# Crystals of space group Amm2 with a given density

The search seeks, among 11 crystals of space group Amm2, one with a density of 6.30 g/cm³ to within 0.40 g/cm³, calculating each candidate in turn with r2SCAN in VASP.

The mean atomic mass of each candidate is already known:

| candidate | mean atomic mass (u) |
|---|---|
| Rb6SbPTe8 | 105.4 |
| Ru2W3Mo | 141.6 |
| WMo | 139.9 |
| WMoO5 | 51.4 |
| Ca2NbBiO6 | 47.8 |
| MgZnSn4O10 | 45.3 |
| TiNbSi4 | 42.2 |
| Ni5IrWMo | 95.7 |
| HfTiAl4O10 | 30.9 |
| Al3CoNiPt | 65.6 |
| Ga3InAsN3 | 55.1 |

Among crystals of space group Amm2, a higher mean atomic mass has mostly gone with a higher density in earlier results. The choice of candidates follows this rule.

Calculation begins with Al3CoNiPt, whose density is 8.59 g/cm³. To lower the result, MgZnSn4O10, with a lower mean atomic mass of 45.3 u, is calculated next: 5.75 g/cm³. A straight line through the last two results puts the target at a mean atomic mass of about 49.2 u. Of those left, Ca2NbBiO6 comes nearest (47.8 u) and gives 3.77 g/cm³. Contrary to the rule of thumb, Ca2NbBiO6 departs further from the target, showing that mean atomic mass does not decide alone. To raise the result, Ga3InAsN3, with a higher mean atomic mass of 55.1 u, is calculated next: 6.12 g/cm³. This crystal meets the criterion, and the search concludes after four runs.